This search runs through 12 crystals of space group I-4m2 to find a formation energy of -0.716 eV/atom, allowing 0.040 eV/atom. Calculations with PBEsol in the unnamed plane-wave code are done for one crystal at a time.

The mean nearest-neighbour distance of each candidate is known from earlier calculations and is listed below.

| candidate | mean nearest-neighbour distance (Å) |
|---|---|
| VGaCu4O8 | 1.83 |
| Al2InAs2P | 2.46 |
| Si2Ge3Pb | 2.47 |
| ScGeSbTe4 | 2.92 |
| LiIn2BiSe2 | 2.63 |
| GeSb2Te4 | 2.97 |
| Zn5TeS4 | 2.36 |
| Cu2AgIr | 2.62 |
| K5BaSrSb3 | 3.54 |
| TiSiN | 1.91 |
| GeSb2Te2S2 | 2.81 |
| TiAlN | 2.01 |

Earlier results for crystals of space group I-4m2 show that those with a larger mean nearest-neighbour distance mostly have a higher formation energy. This guides the choice.

Starting with LiIn2BiSe2, the result is -0.481 eV/atom.

To bring the value down, a candidate with a smaller mean nearest-neighbour distance is taken: Zn5TeS4, at 2.36 Å. The result is -0.707 eV/atom.

This crystal fulfils the condition. The search ends after two runs.